On the pressure at which SrHfO3 (cubic perovskite) attains a set maximum zone-centre phonon frequency without LO shift

Sought: the pressure at which the maximum zone-centre phonon frequency without LO shift of SrHfO3 (cubic perovskite) reaches 609.80 cm⁻¹, within 3.00 cm⁻¹. This is answered by calculations with rSCAN in VASP. The available settings are limited to 0, 2, 4 and 8 GPa.

The first run is made at 0 GPa. Result: 600.67 cm⁻¹. The result from the first run, made at one end of the settings, is too low. The search is thus confined to one side, and 4 GPa follows. The value obtained is 630.72 cm⁻¹.

A straight line through the two latest results meets the target at about 1.2 GPa. The setting 2 GPa is taken as nearest and gives 615.95 cm⁻¹. The results of 0 GPa and 2 GPa, two neighbouring settings, lie on either side of 609.80 cm⁻¹. Neither is within the tolerance, so no setting is found. The nearer result is that of 2 GPa, 615.95 cm⁻¹. Interpolating linearly gives an estimate of about 1.2 GPa.